Target: a volume per atom of 12.018 Å³ for Cr3Rh (Pm-3n), within 0.010 Å³. Setting varied: biaxial strain in the (001) plane. Each run is calculated with r2SCAN-L in VASP. The workflow accepts -1, -0.5, 0, +0.5 and +1 % as settings and no others.

Starting at 0 %, the run returns 12.155 Å³. The current value is too high. Since stretching a crystal usually gives it more volume, the next run uses −1 %, which gives 12.013 Å³. The target of 12.018 Å³ is met within the tolerance after two runs.